Searching crystals of space group Pm for a target formation energy

This search goes through 10 crystals of space group Pm one at a time, calculating the formation energy with rev-vdW-DF2 in VASP, until one reaches -0.447 eV/atom within 0.009 eV/atom. Earlier calculations give the volume per atom of each candidate:

```
candidate    volume per atom (Å³)
SnPbTeSe                   31.341
Ge3PbS4                    22.177
PtSnSe3S                   22.756
Ge4Se3S                    22.949
W2Te3S                     24.748
WMo3Te5Se3                 23.784
W3MoTe2Se6                 21.886
Ga3SbTe4Se2                28.207
Ta2W2Te7Se                 25.516
Mo4Te6SeS                  23.877
```

Earlier results for crystals of space group Pm suggest that the formation energy is mostly higher where the volume per atom is larger, and the search uses this as a guide.

First up is Ge4Se3S: its formation energy comes out at -0.282 eV/atom.

Too high. A smaller volume per atom should help, so W3MoTe2Se6 (21.886 Å³) comes next, giving -0.452 eV/atom.

This crystal matches the target of -0.447 eV/atom, and the search stops.